**Finding the strain along [1-100] under uniaxial stress that gives BN (P6_3/mmc) a chosen minimum direct gap**

At which strain along [1-100] under uniaxial stress does the minimum direct gap of BN (P6_3/mmc) reach 4.104 eV, within 0.008 eV? Calculations with LDA in SIESTA answer the question. Calculations are available only at 0, +1.2, +2.4 and +3.6 %.

At 0 %, the first calculation gives 4.266 eV.
At the first setting, which lies at the edge of the range, the value was too high. The search continues on the only side left, with +1.2 %, and the result is 4.206 eV.
The last two runs, joined by a straight line, point to about +3.2 %. The nearest setting on offer is +3.6 %. It gives 4.106 eV.
The target is reached within the tolerance, and the search finishes here.